## WSi2 (I4/mmm): adjusting shear strain between [100] and [001] to reach a set mean nearest-neighbour distance

Runs with SevenNet-0 in SevenNet 0.13.0 search for the shear strain between [100] and [001] that brings the mean nearest-neighbour distance of WSi2 (I4/mmm) to 2.6137 Å, within 0.0030 Å. At 0, +1.8, +3.6 and +5.4 % a run is possible, and at no other setting.

At 0 %, the first result is 2.6243 Å. Already at an end of the range, the first run gave a value that is too high. That leaves settings on one side only. Next is +1.8 %, which gives 2.6138 Å. This lies within the tolerance. Done in two runs.